Selecting from crystals of space group R-3 that contain oxygen a crystal of given volume per atom

Among 9 crystals of space group R-3 that contain oxygen, we look for one whose volume per atom comes to 11.037 Å³ within 0.100 Å³, calculating the volume per atom with PBE in SIESTA for one candidate after another.

Each candidate's mean atomic mass is known beforehand, as the following table shows.

```
candidate  mean atomic mass (u)
LiCuPO4                    23.6
HfMoH2O6                   37.2
NaTaO3                     50.4
La2ScAlO6                  44.6
Li8VO6                     13.5
Na2MoSnO6                  35.7
TiMnO3                     30.2
MgSnO3                     38.2
HfWH2O6                    46.0
```

The candidates are chosen with a rule drawn from earlier results for crystals of space group R-3 that contain oxygen, in which those with a higher mean atomic mass have mostly shown a larger volume per atom.

1. We begin with Na2MoSnO6, for which the calculation gives 12.251 Å³.
2. To bring the result down, a crystal with a lower mean atomic mass is chosen, namely TiMnO3 at 30.2 u, and it yields 11.024 Å³.

That agrees with 11.037 Å³ within the tolerance, so this crystal is the one we were looking for.